**A target Debye temperature among crystals that contain selenium**

The search covers 11 crystals that contain selenium and seeks a Debye temperature of 391 K, within 7 K. The Debye temperature of each candidate is calculated separately with SevenNet-0 in SevenNet 0.13.0. Each candidate's mean atomic mass is known in advance and appears in the following table.

```
candidate            mean atomic mass (u)
Cd3HgSe2S2 (P3m1)                      95
Cd6TeSe5 (P3m1)                       100
Zr3TiSe8 (Amm2)                        79
Co4Se3S5 (R3)                          53
MgCdSeS (P3m1)                         62
MnInAsSe (R3m)                         81
ZrHf3Se8 (Pmm2)                       105
ZnCd2TeSeS (Pmn2_1)                    88
Co4Se7S (R3)                           68
Mg6TeSe5 (P3m1)                        56
Cd2HgSe3 (Imm2)                       110
```

Within crystals that contain selenium, earlier results link a higher mean atomic mass to a smaller value of Debye temperature in most cases. The candidates are chosen accordingly.

1. The calculation for Cd6TeSe5, taken first, yields 156 K.
2. The result lies below the target. The search therefore moves to Co4Se3S5, whose mean atomic mass is lower at 53 u, and obtains 394 K.

The crystal therefore meets the requirement, and no further candidate is examined.